Among 11 point defects in crystals that contain zinc, the one with a defect formation energy of 2.6 eV, within 0.1 eV, was sought by calculating one candidate after another with PET-OMAD-S+D3(BJ) in UPET 0.3.1.

Known from earlier work, the maximum shift of a host atom of each candidate appears in the table below.

| candidate | crystal structure | defect | max. shift of a host atom (Å) |
|---|---|---|---|
| Zn2SeS | P-4m2 | Li interstitial, +2% biaxial strain in the (001) plane, cell of 33 atoms | 0.17 |
| HgZnTe2 | R3m | Te-on-Zn antisite, cell of 28 atoms | 0.43 |
| Zn3SeS2 | Cm | Zn interstitial, +1.2% biaxial strain in the (11-20) plane, cell of 25 atoms | 0.27 |
| ZnCd3HgSe5 | Cm | Cd vacancy (site 2 of 4), cell of 39 atoms | 0.50 |
| MgZnHgTe3 | P3m1 | Hg-on-Zn antisite, cell of 24 atoms | 0.30 |
| ZnCdSeS | P3m1 | S-on-Se antisite, +1% biaxial strain in the (0001) plane, cell of 36 atoms | 0.09 |
| Zn4TeSe2S | Pm | S interstitial, cell of 33 atoms | 0.99 |
| Zn3Te2S | P3m1 | Te vacancy (site 2 of 4), cell of 35 atoms | 0.71 |
| Zn2CdSe3 | P6_3mc | Zn vacancy (site 1 of 2), cell of 47 atoms | 0.35 |
| Zn3CdSe2S2 | Cm | S vacancy (next to 3 Cd and 1 Zn), +2.4% biaxial strain in the (11-20) plane, cell of 31 atoms | 0.52 |
| Zn5Te2S3 | C2 | Te vacancy, cell of 39 atoms | 0.94 |

Among point defects in crystals that contain zinc, a larger maximum shift of a host atom has mostly gone along with a higher defect formation energy in earlier results, which served as a guide in this search.

The first calculation, for the Te vacancy in Zn3Te2S, gives a defect formation energy of 2.9 eV. The value is too high, which points to a crystal with a smaller maximum shift of a host atom, and the S vacancy in Zn3CdSe2S2, whose maximum shift of a host atom is 0.52 Å, yields 2.9 eV. Since the result lies above the target, the next candidate has a smaller maximum shift of a host atom. It is the Te-on-Zn antisite in HgZnTe2, at 0.43 Å, and it gives 2.2 eV. A straight line through the last two results puts the target at a maximum shift of a host atom of about 0.48 Å. Of the candidates left, the Cd vacancy in ZnCd3HgSe5 comes nearest, at 0.50 Å, and it gives 2.6 eV. The value is close enough to 2.6 eV to identify this crystal as the one sought, after four runs.